The task: find, among 15 crystals of space group P4/mmm that contain titanium, a crystal whose c-axis phonon-limited resistivity at 300 K is 69 μΩ cm, within 2 μΩ cm. Each candidate gets its own r2SCAN calculation in the unnamed plane-wave code.

Previous calculations supply the Drude plasma energy for all candidates, which the table shows.

| candidate | Drude plasma energy (eV) |
|---|---|
| Zr2TiIn | 4.190 |
| Ti2AlW | 4.124 |
| HfTiC2 | 3.619 |
| Ti2AlMo | 4.173 |
| TiMo5 | 6.457 |
| TiMoSi4 | 4.475 |
| TiAl3Ni2 | 4.490 |
| Ti2CuMo | 4.801 |
| TiAl | 4.983 |
| Ti2NiW | 4.886 |
| HfTiN2 | 7.904 |
| TiAl2Rh | 4.950 |
| MgZr2Ti | 3.508 |
| TiAl2Cu | 4.685 |
| TiTaW2 | 7.944 |

Earlier results on crystals of space group P4/mmm that contain titanium point to a trend: where the Drude plasma energy is higher, the c-axis phonon-limited resistivity at 300 K is mostly lower. This trend guides the choice. Our first choice, TiMoSi4, yields 32 μΩ cm. Too low. A lower Drude plasma energy should help, so we try MgZr2Ti (3.508 eV) and get 68 μΩ cm. With this crystal the search is complete after two runs, since it is the one we are looking for.